Matching a specified minimum direct gap among crystals of space group Fd-3m

The question is which of 9 crystals of space group Fd-3m has a minimum direct gap equal to 0.4 eV to within 0.1 eV. Candidates are calculated one after another with PBE, using VASP. The geometries are those obtained from an earlier relaxation with PBEsol. Each candidate is listed with its mean atomic mass, which does not need to be calculated.

```
candidate,mean atomic mass (u)
Ca2Nb2O7,34
La2Ti2O7,44
KAlO2,25
SnSe2,92
Si3N4,20
Ge3N4,39
Cd2Sb2O7,53
Nb2Hg2O7,64
SnS2,61
```

Selection rule, valid for crystals of space group Fd-3m: a higher mean atomic mass mostly indicates a smaller minimum direct gap, according to earlier results.

The search begins with Ge3N4, which gives 2.2 eV. Since the value exceeds the target, the search moves to a higher mean atomic mass. Nb2Hg2O7, at 64 u, gives 1.1 eV. To lower the result, SnSe2 is chosen, whose mean atomic mass is higher (92 u). Its value is 0.4 eV. This crystal meets the criterion, which concludes the search.